Screen of crystals of two elements by effective electron mass

The target is an effective electron mass of 0.25 mₑ, with a tolerance of 0.02 mₑ, among 10 crystals of two elements. Each candidate is calculated in turn with AM05 in VASP.

The table below lists the band gap of each candidate, taken from earlier calculations.

```
candidate             band gap (eV)
Li2Se (antifluorite)            2.9
MgS (rock salt)                 2.8
Nb2O5 (C2/m)                    2.2
BeSe (zinc blende)              2.5
SnO2 (rutile)                   0.9
CdP2 (Pna2_1)                   1.4
GeO2 (P6_222)                   3.3
AlN (wurtzite)                  4.2
CO2 (P6_222)                    6.2
ZnO (wurtzite)                  0.8
```

The choice of candidates follows a pattern seen in earlier results for crystals of two elements: a larger band gap mostly comes with a larger effective electron mass.

For ZnO, the first candidate, the result is 0.15 mₑ. Too low. The search turns to CdP2, whose band gap of 1.4 eV is larger, and finds 0.52 mₑ. The last two results, joined by a straight line, point to a band gap near 1.0 eV. Next is SnO2, whose band gap of 0.9 eV is the closest remaining. The result is 0.18 mₑ. Outcome of the search: no match. From the guiding rule and the results so far, the band gap sought is between 0.9 eV and 1.4 eV. Among the candidates that remain untried, none has a value in this range. Of all the computed crystals, SnO2 came closest, at 0.18 mₑ.